This search looked among 12 crystals that contain carbon for one with an elastic constant C12 of 84 GPa, within 5 GPa, calculating one candidate after another with PET-OMAD-S in UPET 0.3.1. The table below lists the volume per atom of each candidate, taken from earlier calculations.

```
candidate,volume per atom (Å³)
NbSi2SnC2 (P3m1),14.7
WC (zinc blende),12.7
SiGe3C2 (P6_3/mmc),12.8
Lu3TlC (Pm-3m),21.1
TaNbC2 (R-3m),11.0
NbSi3C4 (P3m1),11.3
ZrSiGeC (R3m),18.3
TaVSiC (R3m),12.5
Zr2VC3 (P-3m1),11.3
Hf4Ti2CN5 (P-3m1),10.8
ZrSi2SnC2 (P3m1),15.5
Nb2VC3 (P-3m1),10.3
```

The candidates were ordered using earlier results for crystals that contain carbon: in those, a larger volume per atom mostly meant a lower elastic constant C12. For WC, the first candidate, the elastic constant C12 came out as 265 GPa. The result was too high. Next came Lu3TlC, with a larger volume per atom of 21.1 Å³, which gave 36 GPa. By a straight line through the last two points, the target lay at a volume per atom of about 19.3 Å³. Among the remaining candidates ZrSiGeC was nearest (18.3 Å³) and gave 97 GPa. No untried candidate was found with a volume per atom between 18.3 Å³ and 21.1 Å³, the range in which the results and the search rule placed the wanted crystal. The nearest value recorded was 97 GPa, for ZrSiGeC. The search was closed at that point.